Reaching a chosen lattice parameter a in PbS (rock salt) by adjusting share of Pb replaced by Sn

Calculations with r2SCAN in the unnamed code are used to determine the share of Pb replaced by Sn at which the lattice parameter a of PbS (rock salt) comes to 5.9814 Å, within a tolerance of 0.0090 Å. The settings available for the runs are limited to 0, 25, 50, 75 and 100 %.

The search opens with a run at 75 %, and the result is 5.8542 Å. This is too low, and a single run does not tell us which way to move, so a second run is made at 50 %. It gives 5.8993 Å.

The linear estimate based on the two most recent runs is about 4 %. Since 0 % is the nearest setting available, we calculate there and find 5.9799 Å. This meets the target of 5.9814 Å within the tolerance, and so the search is finished.